Which of 11 crystals that contain selenium has a band gap of 2.351 eV, within 0.200 eV? The band gap is calculated with DD-r2SCANH in VASP, one candidate at a time. The structures used here come from an earlier relaxation with HSE06+D3. Known values of the mean atomic mass for the candidates are listed here.

```
candidate	mean atomic mass (u)
Bi2TeSe2 (R-3m)	140.70
Se2C (Pbcn)	56.65
H4SeCN2 (Pmc2_1)	15.38
Ga8Se5S3 (P3m1)	65.55
H4SeCN2 (P2_12_12)	15.38
SnSe2 (CdI2 type)	92.22
Se2C (Cmce)	56.65
InSe (P6_3/mmc)	96.90
WSe2 (P6_3/mmc)	113.93
GaSe (P-6m2)	74.35
Se2C (Pnma)	56.65
```

Earlier results for crystals that contain selenium show that those with a higher mean atomic mass mostly have a smaller band gap. This guides the choice of the next candidate.

The calculation for Bi2TeSe2, the first candidate, gives 1.296 eV. Below the target: the next choice is WSe2, with a lower mean atomic mass of 113.93 u, giving 1.516 eV. The result is too low. With a lower mean atomic mass of 96.90 u, InSe is next and gives 1.646 eV. This is too low, so the next candidate has a lower mean atomic mass: GaSe, at 74.35 u. It gives 2.186 eV. The match is within the tolerance, so the search over crystals is complete.